### Dependence of the uniaxial stress of CoNi3B2 (Fmm2) on strain along [001] under uniaxial stress

This section determines the strain along [001] under uniaxial stress at which the uniaxial stress of CoNi3B2 (Fmm2) reaches 8.910 GPa, within 1.000 GPa. The question is answered by calculations with PBE in VASP 6.6.1. Results can be obtained at -3, -1.5, +1.5 and +3 %, and at no other settings.

The search begins at -3 %, where the result is -11.442 GPa. The result so far is too low. The relation that more stretching needs more tensile stress determines the side on which the search continues, and the calculation at -1.5 % yields -5.447 GPa. A straight line fitted to the last two values meets the target at approximately +2.1 %. The run at +1.5 %, the setting closest to this estimate, returns 4.895 GPa. A linear estimate based on the last two results places the target near +2.7 %. The run is therefore made at +3 %, the closest available setting, and yields 9.250 GPa. The value falls within the accepted tolerance, which brings the search to an end after four runs.

The runs described above are listed in the following table in the order in which they were carried out.

| strain (%) | uniaxial stress (GPa) |
|---|---|
| -3 | -11.442 |
| -1.5 | -5.447 |
| 1.5 | 4.895 |
| 3 | 9.250 |